Searching crystals of three elements for a target minimum direct gap

For 10 crystals of three elements, a minimum direct gap of 5.67 eV is sought, within 0.10 eV. One candidate at a time is calculated, using PBE+D3(BJ) in GPAW 26.7.0. Before these calculations, the structures had been relaxed with PBEsol.

The table below gives the known mean atomic mass of every candidate.

| candidate | structure | mean atomic mass (u) |
|---|---|---|
| AlInO3 | R32 | 38.0 |
| AlGa2N3 | Cm | 34.7 |
| InAlN2 | P-6m2 | 42.5 |
| GaInO3 | I4/mcm | 46.5 |
| ZnSnO3 | C2/m | 46.4 |
| BaGa2As2 | P2_1/c | 85.3 |
| AlB2Sb3 | I-4m2 | 69.0 |
| AlNO4 | P3_221 | 17.5 |
| GeSnSe4 | I-4 | 84.5 |
| AgNO3 | R-3c | 34.0 |

It has been found for crystals of three elements that, where the mean atomic mass is higher, the minimum direct gap is mostly smaller. This guides the search. The first candidate is ZnSnO3. Its minimum direct gap comes out as 1.76 eV. The value is too low. The next candidate, AlNO4, has a lower mean atomic mass (17.5 u). For it, 5.67 eV is obtained. The target of 5.67 eV is met by this crystal. The search stops here.